The task is to find, among 12 crystals of four elements, a crystal with a formation energy of −3.18 eV/atom, within 0.10 eV/atom. The formation energy is computed for one candidate after another, using r2SCAN in the unnamed code. The mean atomic mass of each candidate is already known. It is listed below.

```json
[
  {"candidate": "Zn2Sn2SbP3", "structure": "C2", "mean atomic mass (u)": 72.9},
  {"candidate": "BaHfAl2O6", "structure": "R32", "mean atomic mass (u)": 46.6},
  {"candidate": "Zr3HfIn4N8", "structure": "I4mm", "mean atomic mass (u)": 64.0},
  {"candidate": "Cd2BiSbO6", "structure": "R3", "mean atomic mass (u)": 65.2},
  {"candidate": "Nb2WCN2", "structure": "Amm2", "mean atomic mass (u)": 68.3},
  {"candidate": "Ca2Ti2S3O3", "structure": "Fmm2", "mean atomic mass (u)": 32.0},
  {"candidate": "ZrAl2PbO6", "structure": "R32", "mean atomic mass (u)": 44.8},
  {"candidate": "ZrHfIn2N4", "structure": "Imma", "mean atomic mass (u)": 69.4},
  {"candidate": "Ca2Ti2SO5", "structure": "Fmm2", "mean atomic mass (u)": 28.8},
  {"candidate": "Ga2In2AsN3", "structure": "R3m", "mean atomic mass (u)": 60.8},
  {"candidate": "Ba2CeRuO6", "structure": "Fm-3m", "mean atomic mass (u)": 61.2},
  {"candidate": "Hg6Te3SeS2", "structure": "Pmmm", "mean atomic mass (u)": 144.1}
]
```

Earlier results give us a guide for crystals of four elements. The mean atomic mass and the formation energy mostly rise together in them. So a higher mean atomic mass points to a higher formation energy.

The first candidate is Ca2Ti2S3O3. Its formation energy comes out as −2.57 eV/atom.

This is too high. So we choose a crystal with a lower mean atomic mass: Ca2Ti2SO5, with 28.8 u. It gives −3.15 eV/atom.

The tolerance is met. We have found the crystal after two runs.